We search for the biaxial strain in the (0001) plane at which the density of states near the Fermi level of Si2Sn (P3m1) reaches 0.20 states/eV per atom within 0.01 states/eV per atom, computing each run with PBE in GPAW. The setup permits runs at -3.6, -2.4, -1.2 and 0 %. No intermediate or further settings enter the calculation.

Starting at 0 %, we find 0.16 states/eV per atom.

With the first setting at the edge of the range and its value too low, the search has only one direction to go. It proceeds to -2.4 %, which gives 0.20 states/eV per atom.

This lies within the tolerance, and the search ends after two runs.